## Search among crystals that contain oxygen for a wanted band gap

The question was which of 16 crystals that contain oxygen would give a band gap of 0.603 eV, with a tolerance of 0.100 eV. Candidates were calculated one after the other with SCAN in VASP 6.6.1. The geometries came from an earlier relaxation with PBE+D3(BJ).

The mean atomic mass of each candidate was already known and is listed below.

| candidate | structure | mean atomic mass (u) |
|---|---|---|
| ZnO | rock salt | 40.7 |
| CdPbO2 | P4mm | 87.9 |
| SnO | Cmc2_1 | 67.4 |
| SnPbO2 | P4/nmm | 89.5 |
| CdSnO2 | P4mm | 65.8 |
| ZnO | P6_3/mmc | 40.7 |
| AgIO4 | I-42m | 49.8 |
| ZnO | wurtzite | 40.7 |
| ZnO | P4_2/mnm | 40.7 |
| SiCO4 | Cmmm | 17.3 |
| VOF3 | Pnc2 | 24.8 |
| VOF3 | P-42_1m | 24.8 |
| MgPbO2 | Amm2 | 65.9 |
| As2Te2O | P4/nmm | 84.2 |
| MgSnO2 | Amm2 | 43.8 |
| CuSnO2 | P4mm | 53.6 |

Among crystals that contain oxygen, earlier results indicated that the band gap was mostly smaller where the mean atomic mass was higher. The search was guided by this.

We started with VOF3 (Pnc2), which gave 2.412 eV.

With the result too high, we chose SnO, whose mean atomic mass of 67.4 u was higher. Its calculation gave 1.449 eV.

The result was above the target, and we moved to a higher mean atomic mass with SnPbO2 (89.5 u), which gave 0.649 eV.

This was the crystal in question, found after three runs.